Calculations with r2SCAN+D3(BJ), run in VASP, are used here to find which of 11 crystals that contain gallium has a shear modulus of 53 GPa, within a tolerance of 2 GPa, testing one candidate at a time. Previous calculations have established the volume per atom of every candidate. These values are collected in the following table.

```
candidate,structure,volume per atom (Å³)
GaN,wurtzite,11.34
GaIn3S4,Cm,25.14
Ga3As2P,Imm2,21.57
GaInAs2,P3m1,25.24
GaInSb2,P3m1,31.55
Ga2AsP,P-4m2,21.21
GaInTe2,P-6m2,33.16
GaInS2,R3m,23.85
GaInSe2,P-6m2,27.01
GaP,zinc blende,19.99
Ga2SeS,Cm,23.25
```

Earlier results for crystals that contain gallium show that those with a larger volume per atom mostly have a lower shear modulus. This trend guides the choice among the candidates.

We start with GaInAs2. Its shear modulus is 35 GPa. To bring the value up toward the target, we take Ga3As2P, with a smaller volume per atom of 21.57 Å³. Its result is 52 GPa. The target of 53 GPa has now been reached closely enough, and this crystal ends the search after two runs.